Pressure needed for a target effective electron mass in CsKMgSe2 (P-4m2)

At which pressure does the effective electron mass of CsKMgSe2 (P-4m2) reach 0.414 mₑ, within 0.007 mₑ? Calculations with r2SCAN in VASP answer this. Values are available at 0, 1.5, 3 and 4.5 GPa. Other settings have no entries.

Run 1 is at 0 GPa. The result is 0.316 mₑ.

The first result, from an end setting, was too low. Settings on one side are all that is left. We try 3 GPa next. The result is 0.433 mₑ.

The results at 0 GPa and 3 GPa bracket the target. We run at 1.5 GPa, which lies between them, and get 0.416 mₑ.

The target is met within the tolerance. The search ends after three runs.